### Finding the biaxial strain in the (001) plane at which RbFeF4 (P4/mmm) reaches a wanted mean nearest-neighbour distance

At which biaxial strain in the (001) plane does the mean nearest-neighbour distance of RbFeF4 (P4/mmm) reach 2.130 Å, within 0.001 Å? We answer this with PET-OMat-S calculations in UPET. Runs can be performed at 0, +1, +2 and +3 %, but not at any intermediate setting.

The first calculation, at +1 %, yields 2.137 Å. Because stretching a crystal usually moves its atoms apart, a value that is too high points toward 0 %. That run gives 2.130 Å. This is within the tolerance, so the search ends here after two runs.